### Finding the pressure that sets the mean nearest-neighbour distance of Ba2ZrRuO6 (P4/mmm)

Worked exercise: using r2SCAN in the unnamed code, determine the pressure for which the mean nearest-neighbour distance of Ba2ZrRuO6 (P4/mmm) equals 2.1870 Å to within 0.0010 Å. Runs are available at 0, 1.5, 3, 4.5 and 6 GPa only, so the answer must be sought among these settings.

The first run, at 0 GPa, gives 2.1983 Å.

As the current value is too high and pressure usually brings the atoms closer together, the search moves to 3 GPa. This gives 2.1866 Å.

This lies within the tolerance, so we are finished after two runs.

To hit 2.1870 Å exactly, interpolation between the runs points to a setting of about 2.90 GPa.